Calculations with PET-OMat-S in UPET 0.3.1 are used to find the biaxial strain in the (10-10) plane at which Y2ScInO6 (R3) attains a mean nearest-neighbour distance of 2.1273 Å, to within 0.0010 Å. Calculations are available only at the settings -3, -2, -1 and 0 %.

The search begins at 0 %, where the result is 2.1445 Å. It is known that stretching a crystal usually moves its atoms apart. As the result so far is too high, the search moves to −1 %, where the value is 2.1358 Å. By a linear estimate through the last two points, the target lies at about −2.0 %. The next run therefore uses −2 % and gives 2.1277 Å. This is within the tolerance, and the search ends after three runs.